## Finding the biaxial strain in the (0001) plane that gives Li2HfMoO6 (R3) a target density

For Li2HfMoO6 (R3), the biaxial strain in the (0001) plane is varied until the density reaches 5.831 g/cm³ within 0.020 g/cm³. All runs use PBEsol in VASP. Calculations can be performed at -1.6, -0.8, 0, +0.8 and +1.6 % only.

The first run, at 0 %, gives 5.756 g/cm³. It is known that stretching a crystal usually lowers its density. As the value so far is too low, −1.6 % is the appropriate next setting. It yields 5.917 g/cm³.

A straight line through the last two runs reaches the target at about −0.75 %. The nearest available setting is −0.8 %, which gives 5.837 g/cm³. With this result inside the tolerance, the workflow finishes after three runs.